Among 11 crystals that contain chlorine, which one reaches a formation energy of -1.545 eV/atom, to within 0.070 eV/atom? Candidates are calculated one by one with PBEsol in GPAW.

Earlier calculations already give the volume per atom for every candidate. These values are collected in the following table.

| candidate | structure | volume per atom (Å³) |
|---|---|---|
| Rb2KAsCl3F3 | Fmm2 | 24.79 |
| Li2Cl3 | R-3c | 18.49 |
| Ba4ICl3F4 | I4mm | 24.31 |
| Cs2Pb2BrCl5 | Cmmm | 36.25 |
| Cs2CaCl4 | I4/mmm | 34.48 |
| Cu4BrCl3 | P3m1 | 19.53 |
| LuYCl6 | Fm-3m | 34.41 |
| K2Cu2Br3Cl3 | Cm | 24.80 |
| Cs2NaYCl6 | Fm-3m | 30.11 |
| CsCdCl3 | cubic perovskite | 28.05 |
| CuAgCl2 | P-4m2 | 21.72 |

The choice is guided by earlier results for crystals that contain chlorine. In these, crystals with a larger volume per atom mostly have a lower formation energy.

The calculation for K2Cu2Br3Cl3, the first candidate, gives -1.056 eV/atom.

The result is above the target. I turn to a crystal with a larger volume per atom, CsCdCl3 (28.05 Å³), which gives -1.550 eV/atom.

The search is complete after two runs, since this crystal is the one that was looked for.